Exercise: a search through crystals that contain gallium for a chosen effective hole mass

The task is to find, among 12 crystals that contain gallium, a crystal whose effective hole mass is 0.44 mₑ within 0.08 mₑ. We use WC in GPAW 26.7.0 and calculate one candidate after the other. The following table shows the band gap for all candidates, known from earlier calculations.

| candidate | structure | band gap (eV) |
|---|---|---|
| Al2Ga2SbAs2P | Aem2 | 0.638 |
| Li2Ga2SeS3 | C2 | 2.640 |
| YGaO3 | R-3c | 3.789 |
| ScGa2InO6 | P-6m2 | 1.614 |
| ScAlGa2N4 | P3m1 | 2.442 |
| Al3Ga3Sb2As3P | P31m | 0.891 |
| ScGa2InO6 | P-3m1 | 1.957 |
| ScGaO3 | P6_3/mmc | 2.623 |
| AlGaO3 | R3c | 3.682 |
| Al3GaAs3P | Cm | 1.312 |
| GaCu2BSe4 | I-4 | 0.861 |
| NaGa2TlTe4 | I422 | 0.770 |

Among crystals that contain gallium, earlier results show the effective hole mass mostly rising with the band gap: a larger band gap usually means a larger effective hole mass. This guides the search.

1. Our first run is for ScGa2InO6 (P-3m1), which gives 2.18 mₑ.
2. We need a lower result, which points to a smaller band gap. Al2Ga2SbAs2P, with 0.638 eV, gives 0.16 mₑ.
3. A straight line through the last two results puts the target at a band gap of about 0.821 eV. Of the remaining candidates, GaCu2BSe4 (0.861 eV) comes nearest, and it gives 0.37 mₑ.

That meets the target of 0.44 mₑ within the tolerance, so this is the crystal we wanted.